We search 13 crystals that contain phosphorus for a band gap of 1.797 eV, within 0.050 eV, with one PBEsol+D3(BJ) calculation in GPAW 26.7.0 per candidate. Structural relaxation was carried out beforehand with PBEsol. The table gives the known mean atomic mass of each candidate.

```
candidate          mean atomic mass (u)
Al4SbAs2P (Pm)                    51.31
Lu2BiP (R-3m)                    147.47
Al3InAs3P (Cm)                    56.44
GaTlAsP (P3m1)                    95.00
Ga3Sb2P (P3m1)                    80.61
In3Sb2P (P3m1)                   103.16
ZnSiP2 (I-42d)                    38.85
Al3P2N (Cmc2_1)                   26.15
Al2BAs2P (P3m1)                   40.93
InBAsP (Pmm2)                     57.88
InP (zinc blende)                 72.90
GaIn4P5 (Imm2)                    68.39
AlInB6As4P4 (P1)                  39.39
```

Previous results for crystals that contain phosphorus link a higher mean atomic mass mostly to a smaller band gap, and the choice is based on this.

Al2BAs2P comes first and gives 0.607 eV.

This is too low, so a crystal with a lower mean atomic mass follows: Al3P2N (26.15 u), which gives 1.797 eV.

It is thus the crystal sought, identified after two runs.